### Matching a wanted shear modulus within crystals that contain magnesium

This search runs through 10 crystals that contain magnesium one by one. It stops at a shear modulus of 26.8 GPa, within 0.6 GPa. All calculations use PET-OMAD-S in UPET.

Earlier calculations supply the volume per atom for each candidate. The table below gives them.

```
candidate           volume per atom (Å³)
Mg2HfGeSe6 (R3)                   22.985
MgPt (WC type)                    15.937
Mg4Te3Se (Cm)                     31.385
La6MgZn (P4/mmm)                  30.091
Mg14SiGeN12 (I222)                11.572
Mg2Hg2Te3Se (Pm)                  32.350
Mg2Sn2As3 (R3m)                   22.856
MgZn2Se3 (P3m1)                   23.580
Mg4TeSe3 (Cm)                     27.822
Mg3As2 (P-3m1)                    20.982
```

The choice is guided by earlier results for crystals that contain magnesium. There, a larger volume per atom usually means a lower shear modulus.

Mg4Te3Se is calculated first. It gives 11.6 GPa. This undershoots. The search turns to Mg4TeSe3, whose volume per atom is smaller at 27.822 Å³. The result is 12.6 GPa. The value lies below the target. A candidate with a smaller volume per atom is needed. Mg2HfGeSe6, at 22.985 Å³, gives 22.7 GPa. By a linear estimate, the target lies near a volume per atom of 21.021 Å³. The next candidate is Mg3As2 (20.982 Å³), the closest left. It gives 24.5 GPa. A straight line through the last two results points to a volume per atom of roughly 18.423 Å³. Among those left, MgPt is nearest with 15.937 Å³. Its result is 26.5 GPa. This is the crystal sought. The search ends after five runs.